Setting the density of MgS (rock salt) with the pressure: a worked example

We want the density of MgS (rock salt) to equal 2.78 g/cm³, within 0.01 g/cm³. The setting we vary is the pressure. Each run is a PBE calculation in Quantum ESPRESSO 7.5. Only the following settings can be chosen for a run: 0, 2.5, 5 and 10 GPa.

At 10 GPa, the first calculation yields 2.92 g/cm³.

The current value is too high. Here the physics helps, since pressure raises the density. The next setting is therefore 2.5 GPa. It gives 2.71 g/cm³.

A linear estimate from the last two runs points to about 5.0 GPa. We cannot use that exact value. The closest setting is 5 GPa, and it gives 2.78 g/cm³.

We have hit the target within the tolerance. The search is over.